# TiB2 (P6/mmm): Young's modulus as controlled by share of Ti replaced by Zr

Target: a Young's modulus of 605.6 GPa ± 3.0 GPa for TiB2 (P6/mmm). The setting varied is share of Ti replaced by Zr, and each run is a PBEsol calculation in VASP. The available settings are limited to 0, 33.3, 66.7 and 100 %.

Run 1 is at 33.3 % and gives 570.7 GPa.

This is too low, and a single run does not show which direction to take, so a second run is made at 0 %. It gives 604.3 GPa. As this is close enough to the target of 605.6 GPa, no further runs were needed.